The question is at what share of Ga replaced by Al the maximum gap near the Fermi level of GaS (R-3m) equals 2.567 eV, give or take 0.006 eV. Each run is an HSE06+D3 calculation in VASP 6.6.1. The available settings are 0, 7.14, 12.5 and 25 %, and no others.

The first run, at 0 %, gives 2.586 eV.

We started at the end of the range, and the result came out too high. That leaves settings on one side only. Next is 7.14 %, which gives 2.570 eV.

This meets the target, and we stop.